## A search of crystals that contain indium for a prescribed effective electron mass

Calculations with r2SCAN+rVV10 in VASP 6.6.1 are used to find, among 11 crystals that contain indium, one with an effective electron mass of 0.266 mₑ within 0.010 mₑ. Each calculation treats a single candidate. The structures used here are those obtained earlier by relaxation with PBEsol.

Earlier calculations provide the band gap for all candidates. These values are collected below.

| candidate | band gap (eV) |
|---|---|
| ZnAlInO4 (R3m) | 2.356 |
| GaInCdTe4 (I-4) | 1.395 |
| KInTe2 (I4/mcm) | 1.269 |
| Al4GaInN6 (Cm) | 2.930 |
| Ga3InP4 (R3m) | 1.453 |
| YSc2In2N5 (Cm) | 1.613 |
| Al2Ga2InP5 (I-4m2) | 1.611 |
| Y2Ga3InN6 (P31m) | 1.319 |
| Al2GaIn2N5 (Cm) | 1.535 |
| ScInSi2O7 (C2/c) | 4.242 |
| RbInH4 (I-4m2) | 3.846 |

Among crystals that contain indium, a larger band gap has mostly gone with a larger effective electron mass in earlier results, and the choice is made accordingly.

The first calculation, for YSc2In2N5, yields an effective electron mass of 0.475 mₑ. The result exceeds the target. The next candidate is therefore KInTe2, whose band gap is smaller at 1.269 eV. Its result is 0.273 mₑ. The crystal thus meets the target of 0.266 mₑ, and no further candidate is examined.